## Finding the biaxial strain in the (001) plane that gives Ta3Nb2C5 (C2/m) a chosen strain normal to the plane

Calculations with PET-OMat-S in UPET are used to answer one question: at which biaxial strain in the (001) plane does Ta3Nb2C5 (C2/m) reach a strain normal to the plane of 0.907 %, within 0.200 %? Only a fixed set of settings can be run: -2.4, -1.2, +1.2 and +2.4 %.

The search begins at +2.4 %, and this run gives −1.448 %. Here the result is too low. Since a crystal that is stretched in a plane usually gets thinner across it, we can tell where to look rather than guess. The next run uses +1.2 %, and it yields −0.749 %. Drawing a straight line through the last two results, we expect the target near −1.6 %. We run at −1.2 %, the closest setting available, and obtain 0.852 %. This meets the target of 0.907 % within the tolerance. The search took three runs.